## The band gap of crystals that contain magnesium and a search for a set value

Which of 9 crystals that contain magnesium has a band gap of 2.8 eV, within 0.1 eV? The band gap is calculated with r2SCAN in the unnamed plane-wave code, one candidate at a time. Before the search, the mean nearest-neighbour distance of each candidate is known from previous calculations, as listed below.

```
candidate      structure  mean nearest-neighbour distance (Å)
TmMg3         Cu3Au type                                3.317
MgZn3SiSnO8          R3m                                1.873
MgZnGe2As4           I-4                                2.461
MgZn2C3N6           C2/m                                1.463
Na4MgTe2Cl2       I4/mmm                                2.770
MgSn3O4               Cm                                2.043
MgMnCu4Si2S8          Pm                                2.213
Mg4Te3Se           P-4m2                                2.724
SrMgSi             P-6m2                                2.921
```

Among crystals that contain magnesium, a larger mean nearest-neighbour distance mostly goes with a smaller band gap, as earlier results show. The search uses this to pick candidates.

The calculation for MgMnCu4Si2S8, the first candidate, gives 1.5 eV.

Too low, so we move to a smaller mean nearest-neighbour distance. For MgZn2C3N6, with 1.463 Å, the result is 2.9 eV.

The match is within the tolerance, so the search over crystals is complete.